### Mean nearest-neighbour distance of GaB5As3P3 (P3m1) as a function of strain along [0001] under uniaxial stress

For GaB5As3P3 (P3m1), the strain along [0001] under uniaxial stress is sought that gives a mean nearest-neighbour distance of 2.047 Å, with a tolerance of 0.001 Å. All runs use PBEsol in VASP. Calculations can be carried out at the following settings only: 0, +0.5, +1 and +1.5 %.

An initial run at +1 % returns 2.043 Å.

At this stage the result is too low, and stretching a crystal usually moves its atoms apart. Setting +1.5 % is therefore run next. It gives 2.047 Å. That lies within the tolerance, and no further runs are needed.